Here the target is a mean nearest-neighbour distance of 2.739 Å for Ga2InBi2Sb (P3m1), within 0.001 Å, and the quantity we vary is the biaxial strain in the (0001) plane. Calculations are done with r2SCAN in VASP 6.6.1. Keep in mind that calculations are available only at -0.75, 0, +0.75 and +1.5 %, so the answer has to be one of these settings.

Starting at 0 %, we find 2.733 Å. So far the result is too low. Recall that stretching a crystal usually moves its atoms apart. Following that, we try +1.5 % next and obtain 2.745 Å.

From the last two runs, a linear estimate gives roughly +0.75 %. The closest available choice is +0.75 %, where we find 2.739 Å. This meets the target of 2.739 Å within the tolerance, so no further runs are needed.

The table below lists all runs described above, in the order in which they were made.

| strain (%) | mean nearest-neighbour distance (Å) |
|---|---|
| 0 | 2.733 |
| 1.5 | 2.745 |
| 0.75 | 2.739 |